Choosing the strain along [0001] under uniaxial stress at which La2ScFeO6 (R-3) attains a required transverse strain

At which strain along [0001] under uniaxial stress does the transverse strain of La2ScFeO6 (R-3) reach -0.6 %, to within 0.1 %? Calculations with PET-OMat-S in UPET are used to find out. Only the settings -3, -1.5, +1.5 and +3 % are available for calculation.

At +1.5 %, the starting point, the result is -0.3 %.

The current value is too high. It is known that a crystal that is stretched in one direction usually shrinks across it, so the appropriate next step is +3 %, for which the value is -0.6 %. That is close enough to the target to count, and the search ends here.